We want the pressure at which the bulk modulus of KH (rock salt) reaches 35 GPa, within 1 GPa. PBEsol calculations in VASP 6.6.1 answer this. Only a fixed set of settings is available: 0, 1.5, 3 and 6 GPa.

The first run, at 0 GPa, gives 15 GPa. With the first run placed at the extreme end of the range and its result too low, the search could only move in one direction. 1.5 GPa was therefore tried next, giving 20 GPa.

Fit a straight line to the last two points. It predicts the target at about 6.0 GPa. At 6 GPa, the nearest setting, we obtain 35 GPa. This meets the target of 35 GPa. The search ends.